At which biaxial strain in the (001) plane does the minimum direct gap of ZrTiO4 (Cm) reach 2.917 eV, within 0.010 eV? We answer this with calculations using revTPSS in VASP. Before these calculations, the crystal structures had been relaxed with a different method, PBEsol. For this question, the runs are limited to 0, +1, +2 and +3 %. Other settings cannot be computed here.

The calculation at 0 % comes first and gives 3.076 eV. Here is what we know so far: the first run used the end of the range, and its value is too high. The remaining settings all lie on one side of it. Trying +2 % next, we get 2.921 eV. This result is within the tolerance, and we are done after two runs.